# Protocol: the strain along [0001] under uniaxial stress needed for a target uniaxial stress of Fe8Ni3Pt (P-3m1)

The question is at which strain along [0001] under uniaxial stress the uniaxial stress of Fe8Ni3Pt (P-3m1) reaches -2.2 GPa, within 0.4 GPa. I answer it with PBEsol calculations in VASP 6.6.1. The set of settings I can compute is fixed to -1.5, -0.75, +0.75 and +1.5 %, and no other setting can be checked.

My first calculation is at +1.5 %, with a result of 4.4 GPa. So far the value is too high. It is known that more stretching needs more tensile stress. I therefore choose +0.75 % as the next setting and obtain 2.2 GPa. Drawing a straight line through the last two runs puts the target at roughly -0.75 %. I take -0.75 %, the nearest available, and get -2.2 GPa. With this the target is met, and I close the search after three runs.